# Adjustment of biaxial strain in the (0001) plane to reach a chosen mean nearest-neighbour distance for AlGaSbAs (P3m1)

The question addressed here is at which biaxial strain in the (0001) plane the mean nearest-neighbour distance of AlGaSbAs (P3m1) equals 2.5394 Å to within 0.0007 Å. Calculations with PBE in GPAW are used to answer it. The available runs are restricted to the settings -1.5, -1, -0.5 and 0 %.

At 0 %, the first run yields 2.5490 Å. The last value was too high. Because stretching a crystal usually moves its atoms apart, the search continued at -1 %, where the value is 2.5396 Å. With this result the target of 2.5394 Å is met within the tolerance, and the search ends.